### Finding the biaxial strain in the (010) plane that gives Ni4SiGe3 (Pm) a chosen density

My aim was to find the biaxial strain in the (010) plane for which the density of Ni4SiGe3 (Pm) comes to 7.706 g/cm³ with an accuracy of 0.007 g/cm³. I did this with PBEsol in GPAW. Runs were possible only at -1.5, 0, +1.5 and +3 %, so I had to choose from these values.

I began with a run at −1.5 %, which gave 7.866 g/cm³. Because stretching a crystal usually lowers its density, and my value was too high, I tried 0 % next and obtained 7.787 g/cm³.

A linear estimate from the last two runs put the target at about +1.5 %. I could not use that value exactly, so I ran +1.5 % instead and obtained 7.708 g/cm³. That is close enough to the target of 7.706 g/cm³, and the search ended after three runs.